**Searching crystals of four elements for a target minimum direct gap**

Here the question is which of 12 crystals of four elements gives a minimum direct gap of 2.68 eV. A deviation of 0.10 eV is allowed. The minimum direct gap is calculated candidate by candidate, using mBJ in VASP. Before these calculations, the structures were relaxed. The method for that step was PBEsol.

Each candidate comes with a known mean atomic mass. The values are listed here.

| candidate | structure | mean atomic mass (u) |
|---|---|---|
| HfGe2SnO6 | P4/m | 53.85 |
| Ba2ZnMoO6 | Fm-3m | 53.20 |
| LuTaGe2O6 | P4/mmm | 59.72 |
| Li2ZrMoO6 | R3 | 29.70 |
| MgAlInO4 | R3m | 32.87 |
| SiGePb2O8 | Cmm2 | 53.59 |
| ScAlCu2O4 | P2/m | 32.88 |
| ScAl2InN4 | Pm | 33.72 |
| ScAl2BN4 | Pm | 20.72 |
| Sr2MgSO6 | Fm-3m | 32.76 |
| ZrSi2GeO8 | Pm | 29.00 |
| Mg2ZrSnO6 | Fm-3m | 35.45 |

Among crystals of four elements, a higher mean atomic mass mostly goes with a smaller minimum direct gap. Earlier results show this. We use it to pick the next candidate.

First comes ScAl2InN4. Its result is 3.32 eV. That is too high. So the next crystal should have a higher mean atomic mass. The choice is Mg2ZrSnO6, with a mean atomic mass of 35.45 u. It gives 3.23 eV. This lies above the target. A higher mean atomic mass should help. Ba2ZnMoO6 is taken next, with a mean atomic mass of 53.20 u. The result is 3.08 eV. The value is too high. The next crystal, LuTaGe2O6, has a higher mean atomic mass: 59.72 u. It gives 0.71 eV. Use a straight line through the two latest results. It suggests a mean atomic mass of about 54.30 u. The nearest candidate left is HfGe2SnO6, at 53.85 u. It gives 2.73 eV. This is the crystal we were looking for.